# Tuning the volume per atom of CuH (wurtzite) by biaxial strain in the (0001) plane

The target is a volume per atom of 7.644 Å³ for CuH (wurtzite), with a tolerance of 0.008 Å³. The setting varied is biaxial strain in the (0001) plane, and each point is calculated with SevenNet-l3i5+D3(BJ) in SevenNet. Runs are restricted to -2.4, -1.2, 0, +1.2 and +2.4 %, with no intermediate settings possible.

The first run, at 0 %, gives 7.621 Å³. The current value is too low. It is known that stretching a crystal usually gives it more volume. Accordingly, +1.2 % comes next and yields 7.662 Å³. The search ends without a match. The results at 0 % and +1.2 %, which are neighbours among the available settings, bracket 7.644 Å³, yet both fall outside the tolerance. +1.2 % comes closest, at 7.662 Å³. Linear interpolation puts the target near +0.7 %.